# MgZnO2 (P4/mmm) with the strain along [100] under uniaxial stress varied to match a required maximum zone-centre phonon frequency without LO shift

Task: find the strain along [100] under uniaxial stress that gave MgZnO2 (P4/mmm) a maximum zone-centre phonon frequency without LO shift of 498.1 cm⁻¹, to within 0.8 cm⁻¹. The calculations were done with PET-OMAD-S in UPET. Only -1, 0, +1 and +2 % were open to calculation, so the answer had to be chosen from among these values.

The first run, at 0 %, gave 504.9 cm⁻¹.

Too high, but one run alone did not reveal which way to move. A run at -1 % followed and gave 497.7 cm⁻¹.

With the result inside the tolerance around the target of 498.1 cm⁻¹, the search finished after two runs.

Had we wanted exactly 498.1 cm⁻¹, interpolation between the runs suggested a setting of about -0.94 %.